# Finding the biaxial strain in the (001) plane that gives ZnS (zinc blende) a chosen band gap

AM05 calculations in Elk are used to find the biaxial strain in the (001) plane at which the band gap of ZnS (zinc blende) equals 2.212 eV to within 0.002 eV. The atomic positions and cell shapes had already been relaxed with PBEsol, not with the method used for these calculations. Runs are available at -1, 0, +1 and +2 % and at no other settings.

Starting at 0 %, we get a result of 2.206 eV.

The value lies below the target. One point does not show the direction of change, so we try -1 % next and get 2.212 eV.

The result is close enough to the target of 2.212 eV, and no further runs are needed.